# Crystals of space group P3m1 with a prescribed mean nearest-neighbour distance

Which of 12 crystals of space group P3m1 has a mean nearest-neighbour distance of 2.031 Å, within 0.020 Å? Candidates are calculated one after another with SevenNet-l3i5 in SevenNet.

The table lists the candidates with their known mean atomic masses.

| candidate | mean atomic mass (u) |
|---|---|
| Si2SnCO8 | 26.24 |
| ZnCdNiSn | 88.80 |
| NbMoN2 | 54.22 |
| CrWCN | 65.46 |
| La5ScO9 | 58.90 |
| YGaN2 | 46.66 |
| AlIn3N4 | 53.43 |
| NbSi4Ge2C3 | 38.65 |
| Co2RhRu | 80.46 |
| HfWCN | 97.09 |
| Hf3Ti3Si2C4 | 65.27 |
| Zr2HfPb3O9 | 75.10 |

For crystals of space group P3m1, earlier results show that the mean nearest-neighbour distance is mostly larger where the mean atomic mass is higher. This rule guides which candidate comes next.

A first calculation, for AlIn3N4, yields 2.071 Å. With the result too high, YGaN2 is chosen for its lower mean atomic mass of 46.66 u. It returns 2.040 Å. The search ends here, since this crystal meets the target of 2.031 Å.